### Finding a target surface energy among films with (10-10) faces

Which of 16 films with (10-10) faces has a surface energy of 1.770 J/m², within 0.100 J/m²? The surface energy is calculated with MACE-MPA-0 in MACE 0.3.16, one candidate at a time. Earlier calculations provide the mean nearest-neighbour distance for each candidate, as listed in the table.

```
candidate        crystal structure    film  mean nearest-neighbour distance (Å)
Cd3Se2S(10-10)               P-3m1  10.2 Å                               2.5945
In6PN5(10-10)                 P31m  10.9 Å                               2.1715
ScTe(10-10)              NiAs type   3.5 Å                               2.9069
TiCoSi(10-10)                P-62m  15.6 Å                               2.4094
MnSb(10-10)              NiAs type  13.8 Å                               2.7250
MgZnO2(10-10)                 R-3m   4.4 Å                               1.9241
CaAg4Bi2(10-10)               R-3m   5.6 Å                               2.9200
LaInPt(10-10)                P-62m   6.6 Å                               2.9093
Hf2S(10-10)               P6_3/mmc   5.8 Å                               2.5532
AlNi(10-10)                   R-3m   5.5 Å                               2.4071
MgTe(10-10)               wurtzite   4.0 Å                               2.7358
WMo2(10-10)              CdI2 type  11.5 Å                               2.6550
HfSi(10-10)              NiAs type  15.9 Å                               2.6829
W2Mo(10-10)                  P-3m1   3.8 Å                               2.5161
CaMgS2(10-10)                 R-3m   6.7 Å                               2.5057
Co2NiSi6(10-10)              P-3m1   6.5 Å                               2.2811
```

Earlier results for films with (10-10) faces show that those with a larger mean nearest-neighbour distance mostly have a lower surface energy. This guides the choice of candidate.

We start with MnSb(10-10). The calculated surface energy is 0.695 J/m². The value falls short of the target. A smaller mean nearest-neighbour distance is called for. TiCoSi(10-10) has 2.4094 Å and gives 2.712 J/m². From the last two results, a linear estimate gives a mean nearest-neighbour distance of about 2.5568 Å. Among the remaining crystals, Hf2S(10-10) is nearest, at 2.5532 Å. The calculation gives 1.756 J/m². This is the crystal that was sought.